Finding the biaxial strain in the (0001) plane that gives Cd4TeSe2S (P3m1) a chosen mean nearest-neighbour distance

The task was to set the biaxial strain in the (0001) plane so that Cd4TeSe2S (P3m1) had a mean nearest-neighbour distance of 2.627 Å, within 0.002 Å. Calculations with PET-MAD-S 1.6 in UPET 0.3.1 answered it. The answer had to come from runs at -3, -1.5, 0, +1.5 and +3 %. Those were the only settings allowed.

First we tried +3 %. That gave 2.662 Å. So far the result was too high. It is known that stretching a crystal usually moves its atoms apart. That pointed to 0 % as the next setting. The run gave 2.639 Å. A linear estimate put the target at about −1.6 %. The next run used −1.5 %, the nearest setting. Result: 2.626 Å. The run at −1.5 % gave 2.626 Å and met the target. We stopped after three runs.